Among 11 crystals of space group P4/mmm, one with a mean nearest-neighbour distance of 2.26 Å, within 0.03 Å, was sought. Each candidate was calculated in turn with SevenNet-l3i5 in SevenNet 0.13.0.

Each candidate's mean atomic mass, known beforehand, is given in the table below.

\begin{tabular}{lr}
\hline
candidate & mean atomic mass (u) \\
\hline
Ca2TiRuO6 & 33 \\
CsRb & 109 \\
LaScAl2O6 & 33 \\
Mn6GaAuC2 & 62 \\
PbSnS2 & 98 \\
Hf5Nb3C8 & 79 \\
La2ScAlO6 & 45 \\
GaAlSb2 & 85 \\
Sr2CaTa3O9 & 60 \\
Ba2CeNbO6 & 60 \\
Ba2HfGeO6 & 62 \\
\hline
\end{tabular}

Previous results for crystals of space group P4/mmm indicated that the mean nearest-neighbour distance mostly rose with the mean atomic mass, those with a higher mean atomic mass having a larger mean nearest-neighbour distance. The search followed this. For PbSnS2, the first candidate, the mean nearest-neighbour distance came out as 2.96 Å. Too high, so the search moved to a lower mean atomic mass, choosing Hf5Nb3C8 at 79 u. It gave 2.27 Å. This crystal met the target within the tolerance, so the search ended here.